At which biaxial strain in the (0001) plane does the volume per atom of HfNCl (R-3m) reach 17.500 Å³, within 0.030 Å³? Calculations with PBE+D3(BJ) in the unnamed plane-wave code answer this. Runs could be performed at 0, +0.8, +1.6 and +2.4 % and at no other settings.

The search begins at +0.8 %, which gives 17.175 Å³.
Here the value was too low, and stretching a crystal usually gives it more volume. The next setting chosen on that basis was +2.4 %, giving 17.512 Å³.
That result is within the tolerance, and no further runs were needed.